Finding the share of Se replaced by Te that gives CdSe (zinc blende) a chosen mean nearest-neighbour distance

For CdSe (zinc blende), we look for the share of Se replaced by Te at which the mean nearest-neighbour distance equals 2.6952 Å within 0.0090 Å. Each run uses PET-MAD-S 1.6 in UPET. Our calculations admit no settings other than 0, 25, 50, 75 and 100 %.

We start the search at 0 %, which gives 2.6561 Å. With the first run at the outermost setting and its value too low, all remaining settings lie on a single side. The calculation therefore continues with 25 %, which yields 2.6896 Å. This meets the target 2.6952 Å within the tolerance and ends the search after two runs.